We want to find the strain along [001] under uniaxial stress at which YSc3Al2N6 (Cm) has a minimum direct gap of 0.66 eV, allowing 0.01 eV either way. Each run is a calculation with PBE in Quantum ESPRESSO 7.5. Runs are available at -1.5, -1, -0.5 and 0 % and at no other settings.

Starting at 0 %, the calculation returns 0.75 eV.

The value from the first run, made at the end of the range, is too high. The remaining settings all lie on one side, so −1 % comes next. It yields 0.69 eV.

From a linear estimate through the last two runs we get about −1.50 %, so we run at the nearest available setting, −1.5 %. It gives 0.66 eV.

This result is close enough to the target, so the search stops after three runs.